Our goal is a mean nearest-neighbour distance of 1.982 Å, within 0.020 Å, among 16 crystals that contain zinc. We run PET-MAD-S 1.6 in UPET on one candidate at a time.

Before starting, here is the mean atomic mass of every candidate, taken as known.

```
candidate,mean atomic mass (u)
Zn3Sn2PbAs6 (P-4m2),91
Mg3Zn2Cd3Se3S5 (Cm),59
Zn4CdSeS4 (R3m),58
LiZnAs (half-Heusler),49
MgZn (CsCl type),45
Zn6Te5Se (Cm),92
MgZn2CdO4 (Amm2),41
Zn3BeSeS3 (R3m),48
Mg3Zn4InPt4 (Pmm2),102
Zn6Sb3As (R-3m),83
Zn2GaIn3Te8 (C2),112
LuZn3As2P (P-6m2),79
ZnHg3Se4 (Amm2),123
Zn2Cd3HgTe6 (P1),120
Zn2Cd2SeS3 (P3m1),66
HgZnTe2 (P6_3mc),130
```

We can use a trend from earlier results here. For crystals that contain zinc, those with a higher mean atomic mass mostly also have a larger mean nearest-neighbour distance.

1. The search begins with Zn4CdSeS4. Its mean nearest-neighbour distance is 2.364 Å.
2. That is too high, so we move to a crystal with a lower mean atomic mass: MgZn, at 45 u. It gives 2.816 Å.
3. The result for MgZn breaks the rule of thumb, a reminder that the mean atomic mass is not the only factor. The search continues. Since the result is too high, the next candidate should have a lower mean atomic mass. We take MgZn2CdO4 (41 u) and get 1.984 Å.

Its value is close enough to 1.982 Å, which makes it the crystal we wanted. The search took three runs.